**Searching among crystals that contain phosphorus for a target estimated Vickers hardness**

Out of 11 crystals that contain phosphorus, I looked for one with an estimated Vickers hardness of 7.29 GPa, within 0.30 GPa. Each candidate was calculated in turn using PET-MAD-S 1.6 in UPET. Values of the formation energy from earlier calculations are available for all the candidates and are listed in the table.

| candidate | structure | formation energy (eV/atom) |
|---|---|---|
| AlGa3Sb3P | Pmm2 | −0.2852 |
| Al2PN | R3m | −0.8123 |
| Al5Sb2As2P | Cm | −0.4577 |
| Al6InAs6P | Imm2 | −0.5881 |
| In5AsP4 | R3m | −0.3725 |
| AlGa3PN3 | Cm | −0.5990 |
| Al4PN3 | P-43m | −1.1273 |
| AlGa2As2P | I-4m2 | −0.5175 |
| GaIn2P3 | I-4m2 | −0.4004 |
| GaIn3Sb3P | Amm2 | −0.2463 |
| Al7As6P | R3 | −0.6306 |

For crystals that contain phosphorus, earlier results suggest that a higher formation energy usually goes with a lower estimated Vickers hardness. This trend helped to decide which candidate to try next.

The search started with Al6InAs6P, giving an estimated Vickers hardness of 5.83 GPa.

Since the result is too low, I moved to Al7As6P, whose formation energy is lower at −0.6306 eV/atom, and this gives 6.16 GPa.

The value is below the target, so the next candidate has a lower formation energy. This is Al2PN (−0.8123 eV/atom), which gives 10.22 GPa.

The closest result obtained was 6.16 GPa, for Al7As6P. According to the trend in the results and the guiding rule, a formation energy between −0.8123 eV/atom and −0.6306 eV/atom would be needed, but no candidate left to try had a value in that range, and so the search was brought to an end at this point.